# Locating a crystal of required density among crystals with the wurtzite structure that contain nitrogen

A crystal is sought among 8 crystals with the wurtzite structure that contain nitrogen whose density lies within 0.40 g/cm³ of 6.90 g/cm³. The candidates are calculated in turn with r2SCAN, run in the unnamed plane-wave code.

The mean atomic mass of each candidate is known beforehand. The values are:

```
candidate  mean atomic mass (u)
LaN                          76
WN                           99
InN                          64
NbN                          53
AlN                          20
TaN                          97
BN                           12
GaN                          42
```

For crystals with the wurtzite structure that contain nitrogen, earlier results indicate that a higher mean atomic mass mostly goes with a higher density. The search uses this relation. We start with WN, which gives 14.06 g/cm³. This is too high, so a crystal with a lower mean atomic mass is taken next: GaN, with 42 u. It gives 6.11 g/cm³. Joining the last two results by a straight line gives a mean atomic mass of about 48 u for the target. Among those left, NbN is closest, at 53 u, and it gives 6.76 g/cm³. The search ends here after three runs: this crystal meets the target.